At which share of Ga replaced by In does the film height of GaTe (single layer) come to 5.47 Å, within 0.03 Å? We answer this with PET-OMat-S+D3(BJ) calculations in UPET 0.3.1. The workflow supports runs at 0, 33.3, 50, 83.3 and 100 % and at no other settings.

To begin with, we calculate at 33.3 % and get 5.17 Å.
The value is too low. With a single run we cannot yet tell the direction, so the next run is at 50 %, which gives 5.29 Å.
A linear estimate based on the last two runs gives about 75 %. The closest available choice is 83.3 %, which yields 5.46 Å.
This is close enough to the target of 5.47 Å, and the search ends after three runs.